Among 11 crystals of four elements, which one has a minimum direct gap equal to 2.720 eV, to within 0.100 eV? We answer this by calculating the minimum direct gap of candidates in turn, using LAK in VASP. The crystal structures had been relaxed beforehand with LDA.

We start from the following table, which gives the known mean atomic mass of each candidate.

```
candidate,structure,mean atomic mass (u)
CdPbTeSe,R3m,131.5
Sr2HfPbO6,Amm2,65.7
ScVPb2O6,Amm2,60.6
Ba2TiSnO6,P4/mmm,53.7
Y6GaInN8,C2/m,51.9
VInPb2O6,Amm2,67.6
TaAlSi2O8,I-4m2,32.7
Y6AlInN8,C2/m,49.2
AlGaIn2O6,Cm,42.2
SrCaZr2O6,Imm2,40.6
SrSc2TiO6,R3,32.1
```

We are guided by earlier results for crystals of four elements: within this group, a higher mean atomic mass mostly goes with a smaller minimum direct gap.

Take SrSc2TiO6 first. Its calculated minimum direct gap is 4.123 eV. Since the value is too high, we choose ScVPb2O6, with a higher mean atomic mass of 60.6 u, and obtain 2.431 eV. Drawing a straight line through the two most recent results, we expect the target near a mean atomic mass of 55.7 u. The closest remaining candidate is Ba2TiSnO6, at 53.7 u, which yields 2.755 eV. That matches the target of 2.720 eV, so this crystal is the one sought.